**Which of the crystals that contain silicon has the wanted density**

This part records a search among 11 crystals that contain silicon for a density of 8.5 g/cm³, within 0.2 g/cm³. Each candidate was calculated on its own with PBEsol in GPAW 26.7.0. I already had the mean atomic mass of each candidate. The list follows.

| candidate | mean atomic mass (u) |
|---|---|
| Nb2NiIrSi2 (R-3m) | 82.1 |
| ZnCu2SiSe3S (P1) | 61.2 |
| SrSiAs2 (I-42d) | 66.4 |
| Si7GeSn4 (Cm) | 62.0 |
| Ru2ReSi (Heusler) | 104.1 |
| ZrTi2NbSi4 (Pm) | 49.0 |
| Hf3SiO8 (P2/m) | 57.6 |
| Si12SnC3 (P3m1) | 30.7 |
| TiTaSi4 (Amm2) | 56.9 |
| Si5Sn2C (P-42m) | 48.7 |
| Si6GeSn (Pm) | 45.0 |

The choice of candidates follows earlier results for crystals that contain silicon: there, those whose mean atomic mass is higher mostly have a density that is higher as well.

First I calculated TiTaSi4 and got 6.6 g/cm³. Too low. I picked SrSiAs2 next, with a higher mean atomic mass of 66.4 u, and obtained 4.4 g/cm³. The result for SrSiAs2 moved away from the target, against the rule of thumb, so the mean atomic mass is not all that counts here. I carried on with the search regardless. To bring the value up, I turned to a crystal with a higher mean atomic mass. That was Ru2ReSi, at 104.1 u, which gave 12.8 g/cm³. Following a straight line through the last two results leads to a mean atomic mass of about 84.8 u. I ran Nb2NiIrSi2, the nearest remaining candidate at 82.1 u, and obtained 8.4 g/cm³. With this result within the tolerance, the search is over after four runs, and this is the crystal I was after.